Question: at which share of Ga replaced by Al does the band gap of Ga3In3As4P2 (C222) reach 0.68 eV, within 0.03 eV? Answered with WC calculations in GPAW. Geometry relaxation was done separately, with PBE. Only the settings 0, 33.3, 66.7 and 100 % are open for runs.

Starting at 33.3 %, the result is 0.18 eV. Below target. To find the direction, a second run at 66.7 %: 0.44 eV. The last two points put the target near 98 % on a straight line. Run at 100 %, the nearest available, gives 0.69 eV. That is near enough to 0.68 eV, so the search ends after three runs.